## Screening crystals of space group P4/mmm for a target mean nearest-neighbour distance

Among 16 crystals of space group P4/mmm, the task is to find a crystal whose mean nearest-neighbour distance is 2.74 Å to within 0.03 Å. The mean nearest-neighbour distance is calculated with PBE, in VASP, candidate by candidate.

The candidates are listed below with their mean atomic mass, which is already known.

| candidate | mean atomic mass (u) |
|---|---|
| AuPt | 196 |
| WMoS6 | 59 |
| KGdMo2O6 | 48 |
| Ca2NbSbO6 | 39 |
| Zn3SnTe4 | 103 |
| HgPb3Te2S2 | 143 |
| TiCdPd2 | 93 |
| PdPtSi2 | 89 |
| Sr2RuSnO6 | 49 |
| Pd2SiGe | 78 |
| NbInPb2O6 | 72 |
| KLaRu2S6 | 57 |
| PdRuSi2 | 66 |
| RbCu4S3 | 54 |
| LiLaTi2O6 | 34 |
| MnCo7 | 58 |

For crystals of space group P4/mmm, earlier data link a higher mean atomic mass to a larger mean nearest-neighbour distance in most cases, and this steers the selection.

The first candidate is PdPtSi2, with a mean nearest-neighbour distance of 2.66 Å. Too low, so the search moves to a higher mean atomic mass and takes Zn3SnTe4, with 103 u. The result is 2.86 Å. A straight line through the last two results puts the target at a mean atomic mass of about 95 u. Of those left, TiCdPd2 comes nearest (93 u) and gives 2.75 Å. Close enough to 2.74 Å, so this crystal is the one looked for.